Search over biaxial strain in the (010) plane for a target volume per atom in Ni2SiGe (Pmc2_1)

The search described below seeks the biaxial strain in the (010) plane at which Ni2SiGe (Pmc2_1) has a volume per atom of 12.427 Å³, within 0.010 Å³, with every run done with PBEsol in SIESTA. Runs are available at -1, -0.5, 0, +0.5 and +1 % and at no other settings, which means the setting in question can only be one of these.

The search begins at 0 %, where the result is 12.482 Å³. It is known that stretching a crystal usually gives it more volume. With the current value too high, this pointed the search toward -0.5 %, and the run there gave 12.425 Å³.

The result is within the tolerance of the target, which concludes the search. Between the runs, a value of exactly 12.427 Å³ would correspond to about -0.482 %.